Using UPET 0.3.1 with PET-OMat-S+D3(BJ), we search for the strain along [1-100] under uniaxial stress at which the mean nearest-neighbour distance of GaIn3Se4 (P3m1) equals 2.605 Å, allowing 0.001 Å. Runs can be performed at -2.4, -1.2, 0, +1.2 and +2.4 %, but not at any intermediate setting.

Starting at 0 %, we obtain 2.619 Å. So far the value is too high. We know that stretching a crystal usually moves its atoms apart, so the search continues with -2.4 % and obtains 2.605 Å. This is within the tolerance, so the search ends here after two runs.